## Memo: biaxial strain in the (0001) plane needed to reach a target volume per atom for YSc2InN4 (R3m)

To find the biaxial strain in the (0001) plane that brings the volume per atom of YSc2InN4 (R3m) to 12.99 Å³ (within 0.02 Å³), a series of PBE calculations was run in VASP 6.6.1. Runs are available only at -0.75, 0, +0.75 and +1.5 %.

At 0 %, the starting point, the result is 12.70 Å³. The value so far is too low. Since stretching a crystal usually gives it more volume, the next run moves to +0.75 %, which gives 12.84 Å³. Drawing a straight line through the last two results puts the target near +1.55 %. At +1.5 %, the nearest setting available, the result is 12.99 Å³. Since this is within tolerance, the search ends after three runs.